**Locating the target electron affinity in a screen of films that contain carbon**

Which of 10 films that contain carbon has an electron affinity of 3.17 eV, within 0.10 eV? We calculate the electron affinity for one candidate at a time, with LDA in Quantum ESPRESSO. Relaxation of the structures was done earlier, with PBE.

The band gap of each candidate is known from earlier calculations:

| candidate | crystal structure | film | band gap (eV) |
|---|---|---|---|
| Al2CO(010) | Ima2 | 7.8 Å | 0.519 |
| Si2GeC(11-20) | P3m1 | 7.1 Å | 0.313 |
| SrCO3(010) | Pnma | 10.3 Å | 3.739 |
| LiBC5(010) | – | 12 Å, C at the surface | 0.212 |
| Li2CO3(001) | C2/c | 8.7 Å | 5.052 |
| SiC(110) | zinc blende | 12.4 Å, H-capped | 1.762 |
| Rb2PdC2(11-20) | P-3m1 | 10.9 Å | 1.135 |
| HfC(110) | zinc blende | 7.1 Å | 0.283 |
| BaCO3(11-20) | R3m | 8.1 Å | 3.839 |
| CO2(001) | P4_12_12 | 12.7 Å | 5.504 |

Earlier results for films that contain carbon show that those with a larger band gap mostly have a smaller electron affinity. This guides the choice.

Run 1, Rb2PdC2(11-20): 1.53 eV. The value falls short, so we choose a smaller band gap. LiBC5(010), with 0.212 eV, gives 5.25 eV. A straight line through the last two results meets the target at a band gap of about 0.728 eV, so we calculate Al2CO(010), the nearest remaining at 0.519 eV, and get 3.94 eV. With all three runs done, the search has not reached its target of 3.17 eV. The band gap sought should fall between 0.519 eV and 1.135 eV, as the results and the search rule indicate, but the untried candidates all lie outside that range. The closest value, 3.94 eV, belongs to Al2CO(010).